Target: a lattice parameter c of 16.4122 Å (tolerance 0.0100 Å) for AlBiS3 (R3c), to be reached by adjusting the pressure. Method PBEsol, code unnamed. Only the settings 0, 0.5, 1 and 1.5 GPa are available for runs.

Run 1, at 1.5 GPa: 16.3378 Å. Because pressure usually shortens the lattice parameters, a value that is too low calls for a move toward 0.5 GPa. That run gives 16.4778 Å.

A linear estimate from the last two runs puts the target near 0.97 GPa. The next run is at 1 GPa, the closest setting available, and gives 16.4069 Å. That meets the target of 16.4122 Å. Search complete.